## On the strain along a shortest lattice vector under uniaxial stress required for a prescribed ionisation energy of InS (single layer)

At which strain along a shortest lattice vector under uniaxial stress does the ionisation energy of InS (single layer) attain 6.393 eV, within a tolerance of 0.006 eV? This question is addressed by PBEsol calculations in ABINIT 10.8.3. In the present work, only the settings -2.4, -1.2, 0, +1.2 and +2.4 % were accessible to calculation.

The search starts at 0 % and returns 6.404 eV. The result exceeds the target. As the direction of the dependence is not yet known, a further run at −1.2 % is performed, yielding 6.419 eV. From a linear estimate through the last two points, the target is expected near +0.9 %. We therefore run at +1.2 %, the closest available setting, and obtain 6.372 eV. With the target of 6.393 eV falling between the results for 0 % and +1.2 %, and no further setting available between them, the search ends without a result inside the tolerance. The nearest value, 6.404 eV, is obtained for 0 %. By linear interpolation, the target would correspond to approximately +0.4 %.